Among 10 crystals of space group I-4m2 that contain sulfur, the one with a maximum zone-centre phonon frequency without LO shift of 443 cm⁻¹, within 4 cm⁻¹, is sought. The maximum zone-centre phonon frequency without LO shift is calculated for one candidate at a time with Stillinger-Weber in LAMMPS. The mean atomic mass of each candidate is already known and is listed in the following table.

| candidate | mean atomic mass (u) |
|---|---|
| Zn3SeS2 | 56.5 |
| Cd2HgSeS2 | 94.8 |
| Zn3TeS2 | 64.6 |
| Cd3SeS2 | 80.1 |
| Hg5TeS4 | 125.9 |
| Hg3SeS2 | 124.1 |
| ZnHg2S3 | 93.8 |
| ZnHg2SeS2 | 101.6 |
| Hg5Se4S | 135.1 |
| Cd2HgS3 | 86.9 |

In earlier results for crystals of space group I-4m2 that contain sulfur, the mean atomic mass and the maximum zone-centre phonon frequency without LO shift mostly change in opposite directions. This relation, limited to crystals of space group I-4m2 that contain sulfur, served as a guide in the search.

1. The search is started with Cd3SeS2, which gives 376 cm⁻¹.
2. A crystal with a lower mean atomic mass is required because the result lies below the target. Zn3SeS2, with a mean atomic mass of 56.5 u, is calculated next and gives 456 cm⁻¹.
3. A linear estimate from the two most recent results points to a mean atomic mass of about 60.3 u. The nearest remaining candidate is Zn3TeS2, with 64.6 u, for which 442 cm⁻¹ is obtained.

As this value lies within the tolerance of the target, the search among the crystals was concluded with this candidate.